Which of these 10 crystals of the NiAs type has a maximum zone-centre phonon frequency without LO shift of 141.3 cm⁻¹, give or take 10.0 cm⁻¹? We work through them one by one with PBEsol runs in the unnamed plane-wave code.

Each candidate's bulk modulus is known from previous calculations and listed below.

| candidate | bulk modulus (GPa) |
|---|---|
| AuSn | 90 |
| ZrSe | 131 |
| InSn | 46 |
| InAs | 70 |
| AlP | 111 |
| ZrTe | 105 |
| SmY | 29 |
| MoP | 237 |
| NiSe | 138 |
| NbN | 342 |

The choice is guided by earlier results for crystals of the NiAs type, where a higher bulk modulus mostly came with a higher maximum zone-centre phonon frequency without LO shift. First candidate: InSn, with a maximum zone-centre phonon frequency without LO shift of 125.7 cm⁻¹. That falls short. Trying a higher bulk modulus with InAs (70 GPa) gives 137.8 cm⁻¹. That settles it: this is the crystal we were looking for.